The question is which of 8 crystals of two elements has a net spin moment per atom of 1.57 μB, within 0.04 μB. The net spin moment per atom is calculated with HLE17 in VASP, one candidate at a time. All structures were first relaxed with PBEsol, and the properties were then calculated on those geometries.

Values of the density of states near the Fermi level from earlier calculations are available for all candidates and are shown below.

| candidate | structure | DOS within 0.2 eV of the Fermi level (states/eV per atom) |
|---|---|---|
| Co8Pt | I4/mmm | 0.8 |
| Al3Co4 | I4/mmm | 0.6 |
| VO2 | rutile | 0.4 |
| Al3Fe4 | I4/mmm | 0.4 |
| AlCo3 | Cu3Au type | 0.6 |
| Mn3Ga4 | Immm | 0.5 |
| Mn3B4 | Immm | 0.3 |
| Fe3N | P-6m2 | 1.0 |

For crystals of two elements, earlier calculations indicate that where the density of states near the Fermi level is higher, the net spin moment per atom is mostly larger as well. This trend steers the search.

The crystal Al3Co4 comes first, and its net spin moment per atom turns out to be 0.70 μB. Since the result lies below the target, the next candidate should have a higher density of states near the Fermi level. The crystal Fe3N, with 1.0 states/eV per atom, gives 1.65 μB. To bring the result down, a crystal with a lower density of states near the Fermi level is needed, and Co8Pt, with a density of states near the Fermi level of 0.8 states/eV per atom, gives 1.59 μB. The result lies within the allowed deviation from the target, and this crystal ends the search.